Matching a target bulk modulus within a set of crystals of four elements

Which of 12 crystals of four elements has a bulk modulus of 53.4 GPa, within 6.0 GPa? To find out, we calculate the bulk modulus for one candidate after another with PBEsol in VASP 6.6.1.

We start from the mean nearest-neighbour distance of each candidate, which earlier calculations provide, as shown in the following table.

| candidate | structure | mean nearest-neighbour distance (Å) |
|---|---|---|
| AlInCu2O4 | C2/m | 1.8865 |
| In4Sb2AsP | P3m1 | 2.6721 |
| Hf4Zn3SnO12 | Im-3 | 2.0786 |
| GaCdAsSe | R3m | 2.4958 |
| Ti3Co3Si2Ge | P-62m | 2.3936 |
| MgZnSi2As4 | I-4 | 2.4042 |
| ZnCdHg2Te4 | P-42m | 2.7114 |
| Al2InSbP2 | Cm | 2.4413 |
| TaNb2CN2 | P-6m2 | 2.2115 |
| TiBN2Cl | I-4m2 | 1.7448 |
| MgMnCd2S4 | Pm | 2.4326 |
| GaAgHg2Te4 | I-4 | 2.7001 |

Among crystals of four elements, a larger mean nearest-neighbour distance has mostly gone together with a lower bulk modulus in earlier results. We use this to choose the next candidate. For Al2InSbP2, the first candidate, the calculation yields 67.7 GPa. That is too high, so a crystal with a larger mean nearest-neighbour distance is next: GaCdAsSe, whose mean nearest-neighbour distance is 2.4958 Å. It gives 59.3 GPa. This crystal therefore fulfils the search, which ends after two runs.